Which of 8 crystals of space group I-4m2 has a minimum optical phonon frequency of 99.02 cm⁻¹, within 3.00 cm⁻¹? We answer this by calculating the minimum optical phonon frequency of one candidate after another with PBE in VASP.

Earlier calculations give the bulk modulus for every candidate, as listed in the following table.

```
candidate  bulk modulus (GPa)
Cd4HgS5                    53
AlIn2P3                    67
Zr2SiSnO8                 186
ZnHg4Te5                   36
Ga3BiAs2                   49
HfGeO4                    172
SiGe                       75
Al2TlP3                    70
```

For crystals of space group I-4m2, earlier results indicate that the minimum optical phonon frequency is mostly higher where the bulk modulus is higher. This trend guides the search. The first candidate is AlIn2P3, with a calculated minimum optical phonon frequency of 63.31 cm⁻¹. To raise the result, we select HfGeO4, with a higher bulk modulus of 172 GPa. Its value is 134.35 cm⁻¹. The value is too high. We therefore turn to SiGe, whose bulk modulus is lower at 75 GPa, and obtain 90.84 cm⁻¹. The search ended without a match. The results so far and the rule that guided the search place the wanted crystal at a bulk modulus between 75 GPa and 172 GPa, but none of the untried candidates falls in that range. The closest value came from SiGe, at 90.84 cm⁻¹.